**Selection from crystals that contain aluminium by minimum direct gap**

Which of 10 crystals that contain aluminium has a minimum direct gap of 4.588 eV, within 0.100 eV, is examined here with PBE in VASP 6.6.1, the minimum direct gap being calculated for one candidate at a time. Known values of the mean atomic mass for the candidates are collected in the following table.

```
candidate            mean atomic mass (u)
La2LuAlO6 (R-3)                     57.58
TaAlO4 (C2/m)                       45.32
Al2Ag2TeSe3 (C2)                    79.28
YScAl2Ga4N8 (I-4m2)                 36.17
Al3Ga3P5N (Pmm2)                    38.25
MgAl2O4 (Imma)                      20.32
Al7Sb5As2 (R3m)                     67.68
LuScAl2O6 (P4/mmm)                  36.99
Al3Ga4As4P3 (R3m)                   53.75
CsAlH4 (Pnma)                       27.32
```

Among crystals that contain aluminium, a higher mean atomic mass has been found in earlier results to go mostly with a smaller minimum direct gap, and the selection was guided accordingly.

For LuScAl2O6, the first crystal calculated, the minimum direct gap comes out as 2.084 eV. The value is too low, and MgAl2O4, having a lower mean atomic mass of 20.32 u, is therefore examined. It gives 4.545 eV. The candidate meeting the target is MgAl2O4, with 4.545 eV.